## The biaxial strain in the (10-10) plane that gives MgZn8CdSe10 (P3m1) a chosen minimum direct gap

At which biaxial strain in the (10-10) plane does the minimum direct gap of MgZn8CdSe10 (P3m1) come to 0.80 eV, within 0.02 eV? Calculations with PBEsol in GPAW answer this. Only the settings -1.5, 0, +1.5 and +3 % are available for this search.

At 0 %, the first calculation gives 0.96 eV.

That exceeds the target. To learn which way to go, a second run at +3 % follows and returns 0.63 eV.

By a linear estimate from the last two runs, the target lies at about +1.5 %. At the nearest setting, +1.5 %, the result is 0.79 eV.

This meets the target: +1.5 % gives 0.79 eV, after three runs.

For reference, the table lists each run in the order in which it was performed.

```json
[
  {"strain (%)": 0, "minimum direct gap (eV)": 0.96},
  {"strain (%)": 3, "minimum direct gap (eV)": 0.63},
  {"strain (%)": 1.5, "minimum direct gap (eV)": 0.79}
]
```